Runs with rev-vdW-DF2 in VASP are used to find the pressure at which the volume per atom of MgCuO2 (P4mm) equals 9.84 Å³ within 0.20 Å³. Calculations are available only at the following settings: 0, 4, 8 and 16 GPa.

Starting at 0 GPa, the run gives 13.11 Å³.
The value so far is too high. Since pressure lowers the volume per atom, the next run moves to 8 GPa, which gives 10.69 Å³.
The last step went the right way but not far enough, so 16 GPa comes next. It gives 9.70 Å³.
The result is close enough to the target of 9.84 Å³, and the search stops here.
Exactly 9.84 Å³ would follow at about 14.87 GPa, interpolated between the runs.